**Search over biaxial strain in the (010) plane for the mean nearest-neighbour distance of HfTiSi4 (Amm2)**

The biaxial strain in the (010) plane at which HfTiSi4 (Amm2) has a mean nearest-neighbour distance of 2.5207 Å (tolerance 0.0010 Å) is determined from a series of PBE calculations with VASP. Calculations are available only at -3.6, -2.4, -1.2 and 0 %.

The first run, at 0 %, gives 2.5373 Å. The result is too high. The next setting, -1.2 %, was taken on the side indicated by the fact that stretching a crystal usually moves its atoms apart. It gave 2.5285 Å. A straight line through the last two runs reaches the target at about -2.3 %. The nearest available setting is -2.4 %, which gives 2.5209 Å. The deviation from the target 2.5207 Å is within the tolerance, so the search stops here.